**Choosing the biaxial strain in the (001) plane that gives Ni5Ir3Si6Ge2 (Pm) a target strain normal to the plane**

Let us find the biaxial strain in the (001) plane at which Ni5Ir3Si6Ge2 (Pm) reaches a strain normal to the plane of 2.35 %, to within 0.20 %. We try settings one at a time, calculating each with UPET at the PET-OMat-S level. For this exercise, a calculation can be done at -2, -1, +1 and +2 %, but not in between or beyond these values.

Run one is at +1 % and yields -1.19 %. The current value is too low, and a crystal that is stretched in a plane usually gets thinner across it. Both together point to -1 % as the next setting. Running it gives 1.17 %. A straight line through the last two runs reaches the target at about -2.0 %. The nearest available setting is -2 %, and it gives 2.38 %. That is close enough to the target of 2.35 %, and we can stop.

The runs described above are summarised below, from first to last.

| strain (%) | normal strain (%) |
|---|---|
| 1 | -1.19 |
| -1 | 1.17 |
| -2 | 2.38 |